Selection of a crystal by lattice parameter a from crystals with the zinc-blende structure that contain nitrogen

Which of 8 crystals with the zinc-blende structure that contain nitrogen has a lattice parameter a of 4.502 Å, within 0.020 Å? We calculated the lattice parameter a with PBEsol in ABINIT, one candidate at a time.

For all candidates, the mean atomic mass is known in advance, as listed below.

```
candidate  mean atomic mass (u)
WN                           99
YN                           51
GaN                          42
VN                           32
AlN                          20
BN                           12
MnN                          34
TaN                          97
```

Earlier results for crystals with the zinc-blende structure that contain nitrogen show that those with a higher mean atomic mass mostly have a larger lattice parameter a. This trend was used to guide the choice among the candidates. The search started with YN, whose lattice parameter a comes out as 5.226 Å. Since the result is too high, BN, whose mean atomic mass is lower at 12 u, was calculated next, giving 3.608 Å. A straight line through the two most recent results meets the target at a mean atomic mass near 34 u. The nearest remaining candidate, MnN with 34 u, gives 4.204 Å. Fitting a straight line to the last two points, the target corresponds to a mean atomic mass near 45 u. GaN, at 42 u, is the nearest candidate left and yields 4.504 Å. This crystal thus satisfies the target of 4.502 Å within the tolerance and is the one sought.